**Which of the crystals of space group I4mm has the shear modulus we are after?**

We have 12 crystals of space group I4mm and want one whose shear modulus is 109.90 GPa, give or take 5.00 GPa. The shear modulus is calculated with SevenNet 0.13.0 at the SevenNet-l3i5 level, one crystal at a time.

The table below lists the mean nearest-neighbour distance of each candidate, taken from earlier calculations.

```
candidate    mean nearest-neighbour distance (Å)
CoNiRuSi6                                 2.3363
TaNbCrC3                                  2.1244
TaNbVC3                                   2.1435
Sr3HfSnO7                                 2.1914
TiWGe                                     2.6677
Zr2HfNb2N5                                2.2420
TaNb2CN2                                  2.1756
Zr4Ti4Ag3Au                               2.8737
YScInN3                                   2.2826
Al4CoNiPd2                                2.5556
Al3FeCo2Ni2                               2.4636
MoSiGe                                    2.6662
```

We can use earlier results for crystals of space group I4mm here: those with a larger mean nearest-neighbour distance mostly have a lower shear modulus, so this guides the choice.

1. First, TaNbVC3: the calculation gives 164.61 GPa.
2. We are above the target, so we go to Al4CoNiPd2, whose mean nearest-neighbour distance is larger at 2.5556 Å. This gives 31.76 GPa.
3. A straight line through the last two results puts the target at a mean nearest-neighbour distance of about 2.3132 Å. Of the crystals left, CoNiRuSi6 comes nearest, with 2.3363 Å, and it gives 31.58 GPa.
4. This time the rule of thumb fails: CoNiRuSi6 is further from the target than before. So mean nearest-neighbour distance is not all that counts, and we keep going. Since the value is too low, we look for a smaller mean nearest-neighbour distance. TaNb2CN2 has 2.1756 Å, and its result is 107.26 GPa.

This is close enough, so this crystal is our answer after four runs.